At which pressure does BN (zinc blende) have a phonon-limited hole mobility at 300 K of 383 cm²/(V s)? A deviation of up to 2 cm²/(V s) is accepted. The search uses PBEsol calculations run in Quantum ESPRESSO. The mobility also draws on other calculations: HSE06 bands from VASP, and GGA electron–phonon couplings from Quantum ESPRESSO. Only the settings 0, 2, 4 and 6 GPa are available for runs.

At 0 GPa, the first run gives 346 cm²/(V s). Step one took the extreme setting. The value came out too low. This leaves settings on a single side. 2 GPa is chosen next. The result is 359 cm²/(V s). The last two results define a straight line. It meets the target near 5.7 GPa. The next run is at 6 GPa, the nearest available setting, and gives 383 cm²/(V s). This value is within the tolerance around the target of 383 cm²/(V s). The search is complete after three runs.

All runs from this protocol are collected in the following table. They appear in the order of execution.

```
pressure (GPa)  hole mobility at 300 K (cm²/(V s))
0                                              346
2                                              359
6                                              383
```